## Choosing the strain along [100] under uniaxial stress that gives Ga2In6Te7S (Amm2) a target mean nearest-neighbour distance

Problem: at which strain along [100] under uniaxial stress does the mean nearest-neighbour distance of Ga2In6Te7S (Amm2) reach 2.8537 Å, within 0.0020 Å? We answer this with PET-OMat-S calculations in UPET. Calculations are available only at the following settings: -2, -1, 0, +1 and +2 %.

The first run, at 0 %, gives 2.8739 Å.

Physics tells us that stretching a crystal usually moves its atoms apart. With the current value too high, the search moves to −2 %, which gives 2.8540 Å. That value lies close enough to the target of 2.8537 Å, and the search stops after two runs.